Finding a crystal with the right elastic constant C44 among crystals of space group P4/mmm that contain carbon

Here there are 11 crystals of space group P4/mmm that contain carbon, and the goal is the one whose elastic constant C44 comes to 84 GPa, within 1 GPa. Each candidate is calculated separately with PBE, using VASP 6.6.1.

Here is the formation energy for each candidate, taken from earlier calculations:

| candidate | formation energy (eV/atom) |
|---|---|
| TiVC2 | −0.6822 |
| Hf2CN | −1.4486 |
| TaMoC2 | −0.2633 |
| TaWC2 | −0.2036 |
| Zr2CN | −1.3908 |
| HfTiC2 | −0.8886 |
| Ti2CN | −1.3496 |
| ZrAlC2 | −0.0156 |
| TiCrCN | −0.6861 |
| HfWC2 | −0.4202 |
| ZrVC2 | −0.4968 |

Earlier results for crystals of space group P4/mmm that contain carbon show that a higher formation energy mostly goes with a lower elastic constant C44, and we use that to pick the next candidate.

First up is TaMoC2, which gives 150 GPa.

We're above the target, so we pick ZrAlC2, whose formation energy of −0.0156 eV/atom is higher. That gives 85 GPa.

This is the one we wanted, and the search ends after two runs.